Selection of a crystal with a target electron affinity from films with (11-20) faces

An electron affinity of 3.518 eV, within 0.030 eV, was sought among 11 films with (11-20) faces by calculating one candidate at a time with PBE in VASP 6.6.1.

For each candidate, the band gap is known from previous calculations and is shown in the table below.

```json
[
  {"candidate": "AlGaSbAs(11-20)", "crystal structure": "P3m1", "film": "4.2 Å", "band gap (eV)": 1.628},
  {"candidate": "LaGaO3(11-20)", "crystal structure": "R-3c", "film": "11.2 Å", "band gap (eV)": 2.576},
  {"candidate": "MgZn4Se4S(11-20)", "crystal structure": "R3m", "film": "4.0 Å", "band gap (eV)": 2.431},
  {"candidate": "Al3In2Sb5(11-20)", "crystal structure": "R3m", "film": "9.0 Å", "band gap (eV)": 0.831},
  {"candidate": "Al4GaAs4P(11-20)", "crystal structure": "R3m", "film": "4.0 Å", "band gap (eV)": 1.911},
  {"candidate": "SnGeSiC(11-20)", "crystal structure": "P3m1", "film": "3.7 Å", "band gap (eV)": 0.745},
  {"candidate": "Cd2TeSe(11-20)", "crystal structure": "P3m1", "film": "6.8 Å", "band gap (eV)": 1.653},
  {"candidate": "SnPb2SeS2(11-20)", "crystal structure": "P3m1", "film": "8.5 Å", "band gap (eV)": 1.054},
  {"candidate": "LiGaSe2(11-20)", "crystal structure": "R3m", "film": "16.2 Å", "band gap (eV)": 0.688},
  {"candidate": "Ca2ClF3(11-20)", "crystal structure": "R3m", "film": "3.9 Å", "band gap (eV)": 5.291},
  {"candidate": "In2SbP(11-20)", "crystal structure": "P3m1", "film": "13.3 Å", "band gap (eV)": 0.476}
]
```

Earlier results for films with (11-20) faces show that those with a larger band gap mostly have a smaller electron affinity. This relation was used to guide the choice of candidates.

A value of 4.792 eV was obtained for the first candidate, LiGaSe2(11-20).

As the value exceeded the target, LaGaO3(11-20), whose band gap is larger at 2.576 eV, was calculated next and gave 3.538 eV.

Since the result corresponds to the target of 3.518 eV, this crystal was taken as the one sought.